Our task is to find, among 13 crystals of space group P3m1, a crystal whose effective hole mass is 0.186 mₑ, within 0.010 mₑ. Each candidate is calculated in turn with PBE+D3(BJ), using CP2K. The atomic positions and cell shapes come from an earlier relaxation with PBEsol.

Earlier calculations give the following values of minimum direct gap for the candidates.

```
candidate    minimum direct gap (eV)
MgZn2TeSe2                     0.845
Zn2CdTeSe2                     0.588
MgZnCdS3                       1.791
ZnCd7Te8                       0.713
AlGaInN3                       0.800
Zn3TeSeS                       0.479
Zn3Cd2HgS6                     0.766
Zn3Cd2HgTe6                    0.400
Al4Ga2As5P                     1.063
AlIn5As3P3                     0.353
MgZnCdTe3                      1.084
ZnCdHgTe3                      0.334
Al3AsP2                        2.402
```

For crystals of space group P3m1, earlier results suggest that minimum direct gap and effective hole mass mostly rise together. A candidate with a larger minimum direct gap is therefore likely to have a larger effective hole mass, and we choose accordingly. Our first candidate, Al4Ga2As5P, has an effective hole mass of 0.217 mₑ. The result is above the target. We therefore try MgZn2TeSe2, with a smaller minimum direct gap of 0.845 eV, and obtain 0.249 mₑ. For MgZn2TeSe2, the result went the wrong way despite the rule of thumb. Clearly the minimum direct gap does not decide everything, and the search goes on. Since we are above the target, we choose a crystal with a smaller minimum direct gap. Zn2CdTeSe2, at 0.588 eV, gives 0.189 mₑ. This crystal meets the requirement, which completes the search.